Finding the biaxial strain in the (001) plane that gives LuIr (CsCl type) a chosen volume per atom

For LuIr (CsCl type), the volume per atom should reach 18.79 Å³, give or take 0.01 Å³. The setting varied is the biaxial strain in the (001) plane, and each run uses PET-OMat-S in UPET 0.3.1. Runs are available only at the following settings: -0.5, 0, +0.5 and +1 %.

The search starts at 0 %, which gives 18.86 Å³. Going to -0.5 % is the natural next step, because the value is too high and stretching a crystal usually gives it more volume. The run at -0.5 % gives 18.79 Å³. The result lies within the tolerance, and the search is finished.